La2GeBr2 (single layer): locating a target band gap as a function of biaxial strain in its plane

The biaxial strain in its plane required for the band gap of La2GeBr2 (single layer) to reach 0.46 eV, within a tolerance of 0.01 eV, is located by a series of TPSS runs in VASP 6.6.1. Runs could be performed at 0, +0.8, +1.6 and +2.4 % only.

A value of 0.40 eV results from the initial calculation at 0 %.

The value from the first run at an extreme setting was found to be too low, which left settings on one side only. +1.6 % was taken next and gave 0.52 eV.

A straight line through the last two runs reaches the target at about +0.80 %. The nearest available setting, +0.8 %, gives 0.46 eV.

With 0.46 eV at +0.8 %, the target is reached. In total, three runs were required.